We look for the pressure that brings the change in volume per atom of KLiH2S2 (P-4m2) to -17.8 %. A deviation of 0.8 % is allowed. The method is PBEsol, in VASP. We can run the calculation at 4, 8, 12 and 16 GPa only.

Start at 12 GPa. The result is -31.1 %.
Too low, and one run gives no direction. A second run follows at 16 GPa. It gives -34.8 %.
The value moved away from the target. We turn around and run at 8 GPa. It gives -26.0 %.
From the last two runs, a straight line puts the target at about 0.5 GPa. The nearest setting is 4 GPa. There we get -18.1 %.
This is within the tolerance of the target value. We stop here after four runs.